The question was which strain along [010] under uniaxial stress brings the uniaxial stress of TiCoSi (Pnma) to -5.8 GPa, give or take 0.6 GPa. I answered it with PBE runs in VASP 6.6.1. The calculations can only be done at -3, -1.5, +1.5 and +3 %, so those are the values to pick from.

At +3 %, the result was 5.7 GPa. So far the value is too high. Since more stretching needs more tensile stress, the next setting should be +1.5 %. It gives 2.9 GPa.

A linear estimate from the last two runs puts the target near -3.2 %. I used -3 %, the closest setting available. The result was -5.6 GPa. This lies within the tolerance of the target. The search took three runs.